### Search among crystals of space group Cc for a given band gap

Aim: find which of 13 crystals of space group Cc has a band gap of 1.8 eV, within 0.1 eV. The band gap is calculated with PBEsol in VASP, one candidate at a time.

Known values of mean nearest-neighbour distance from earlier calculations are given in the table for each candidate.

```
candidate,mean nearest-neighbour distance (Å)
Mg2HfSiO6,1.83
SiSe2,2.29
AlInAsP,2.44
WSnO5,1.88
GaAgTeSe,2.53
ZrSi2N4,1.77
Si3Sn3N8,1.81
WMoN2,2.15
AlGaS3,2.23
SiGeSnN4,1.80
Ni3IrSi4,2.30
TiGeN2O,1.80
InCdAgSe3,2.59
```

Earlier data on crystals of space group Cc: mean nearest-neighbour distance and band gap mostly move in opposite directions. So a larger mean nearest-neighbour distance points to a smaller band gap. This guides the selection.

Run 1 is for Si3Sn3N8. It gives 1.4 eV. Too low. So the next candidate has a smaller mean nearest-neighbour distance. This is ZrSi2N4, at 1.77 Å. Result: 1.8 eV. It matches 1.8 eV within the tolerance. The search ends with this crystal.